**Screening single layers by their electron affinity**

In this example we ask which of 11 single layers has an electron affinity of 3.331 eV, within 0.070 eV. The electron affinity is calculated for one candidate at a time, using PBEsol in GPAW 26.7.0. The crystal structures used here had previously been relaxed with r2SCAN. Earlier calculations have already given the band gap of every candidate. These values are collected in the following table.

| candidate | band gap (eV) |
|---|---|
| As2Te3 | 0.522 |
| ZrHf2TiS8 | 0.719 |
| Bi2S2O | 1.946 |
| BiSbS3 | 0.803 |
| In3TeSeS | 1.394 |
| BiSbSe3 | 0.618 |
| BiSbTe2Se | 0.700 |
| BiSbTe3 | 0.779 |
| HfBr2 | 0.848 |
| Sb2S2O | 1.904 |
| W2MoTe2Se2S2 | 1.386 |

It helps to know a trend seen in earlier results for single layers: a larger band gap usually comes with a smaller electron affinity. We rely on this trend when picking candidates.

For the first run we choose Bi2S2O, and obtain 3.177 eV.

Because this is too low, the next run is for Sb2S2O, a crystal with a smaller band gap (1.904 eV). It yields 3.290 eV.

Since the value lies within the tolerance, this is the crystal we set out to find. In total the search required two runs.